In this example, the biaxial strain in its plane is sought at which the mean nearest-neighbour distance of Sn2TeSe2S (single layer) reaches 2.7301 Å, within 0.0010 Å. The question is answered by calculations with PBE in GPAW. For this question, the settings at which runs can be carried out are -0.75, 0, +0.75 and +1.5 %, and no others.

A value of 2.7216 Å is found in the first run, which is made at 0 %. So far the result is too low. It is known that stretching a crystal usually moves its atoms apart. Accordingly, +0.75 % is tried next, and 2.7303 Å is obtained. This is within the tolerance, so the search is complete. By interpolation between the runs, a value of exactly 2.7301 Å is expected at about +0.733 %.